This search looks for a lattice parameter a of 3.1092 Å, within 0.0100 Å, among 10 crystals of space group P6_3mc that contain carbon. Each candidate is calculated in turn, using PBE in GPAW.

Known mean atomic mass of each candidate:

```
candidate  mean atomic mass (u)
NbSbC2                    59.67
TaGaC2                    68.67
NbTlC2                    80.33
TaSbC2                    81.68
SiSnC2                    42.70
RuBC                      41.30
AlGaCO                    31.18
MoSiC2                    37.01
ScAlCO                    24.99
VSbC2                     49.18
```

For crystals of space group P6_3mc that contain carbon, earlier results link the two properties. Those with a higher mean atomic mass mostly have a larger lattice parameter a. The next candidate is chosen on this basis.

The search begins with NbTlC2, which gives 3.6065 Å. Too high. We pick a candidate with a lower mean atomic mass, MoSiC2 (37.01 u). The result is 3.1158 Å. This is the one that was looked for. The search stops after two runs.